Search over pressure for TiO2 (I4_1/amd). Goal: lattice parameter c 9.4893 Å ± 0.0100 Å. Each run uses PBEsol in VASP. Runs are available only at 0, 2, 4 and 6 GPa.

The search begins at 0 GPa, with a result of 9.5635 Å. The value is too high. Since pressure usually shortens the lattice parameters, the next setting is 2 GPa, which gives 9.4879 Å.

The run at 2 GPa meets the target of 9.4893 Å with 9.4879 Å, after two runs. Exactly 9.4893 Å corresponds, by interpolation, to about 1.96 GPa.